The question was at which share of Nb replaced by Fe the lattice parameter a of Nb (bcc) would be 3.167 Å, with a tolerance of 0.020 Å. It was answered by runs with PBE in VASP. The runs were restricted to the following settings: 0, 25, 50, 75 and 100 %.

A first calculation at 0 % yielded 3.308 Å.

The value from the first run was too high, and that run had already used a setting at the limit of the range. This left settings on one side only. The run with 25 % gave 3.173 Å.

The result lay within the tolerance around the target of 3.167 Å, so no further run was made.